**Finding the biaxial strain in the (001) plane that gives MgSiO3 (Cmcm) a set onset of strong absorption**

The onset of strong absorption of MgSiO3 (Cmcm) depends on the biaxial strain in the (001) plane. We look for the setting that gives 9.3 eV, within 0.1 eV. Each run uses HSE06 in VASP 6.6.1. We restrict the search to the settings we can compute, which are -3, -2, -1 and 0 %.

Run one uses -1 % and yields 8.7 eV. The result lies too low. A single run cannot show the trend. We test 0 % and get 8.4 eV. The last two runs give a linear estimate of about -3.0 %. We choose -3 %, the closest setting, and find 9.3 eV. The result is within the tolerance, so no further run is needed.